This section determines the pressure required for LiBr (wurtzite) to reach a volume per atom of 24.3 Å³ within 0.2 Å³. All runs were performed in Quantum ESPRESSO at the PBEsol level. Calculations are available only at 0, 1.5, 3 and 4.5 GPa.

Starting at 1.5 GPa gave 23.0 Å³.
Because pressure lowers the volume per atom, a result that is too low indicates on which side the next setting lies. 0 GPa was therefore run, giving 24.4 Å³.
The required value of 24.3 Å³ is reproduced within the tolerance. No further settings were tried.
An exact value of 24.3 Å³ would be expected at approximately 0.11 GPa, by interpolation between the runs.